Among 12 crystals of space group P1, a crystal is sought whose effective hole mass is 0.24 mₑ, to within 0.04 mₑ. For this purpose the effective hole mass is calculated candidate by candidate with PBEsol using VASP.

The band gap of each candidate is known from earlier calculations and is listed in the table below.

```
candidate,band gap (eV)
Ag4SiGeS6,0.70
Zn4Si2GeSnN8,1.88
HfSiGe2N4O2,3.06
Zn6As2PBr3,0.35
Al5InAs3P3,1.36
Cd4Si3GeAs4P4,0.89
Ga6In2SbAsP6,0.62
Al5Ga3In4As6P6,0.63
LiZnPTeSe3,1.08
Sc2Al2GaInN6,1.97
AlGa6InAs4P4,0.97
Mg3ZnSi4N8,3.70
```

Among crystals of space group P1, earlier results indicate that the effective hole mass is mostly larger where the band gap is larger. The candidates are selected with this in mind.

1. The calculation is first performed for Ga6In2SbAsP6, yielding an effective hole mass of 0.13 mₑ.
2. This result is too low, so a crystal with a larger band gap is taken next: Ag4SiGeS6, with a band gap of 0.70 eV. It gives 0.47 mₑ.
3. This result is too high, so a crystal with a smaller band gap is taken next: Al5Ga3In4As6P6, with a band gap of 0.63 eV. It gives 0.22 mₑ.

The result lies within the tolerance of the target, so this is the crystal that was looked for, and the search is concluded after three runs.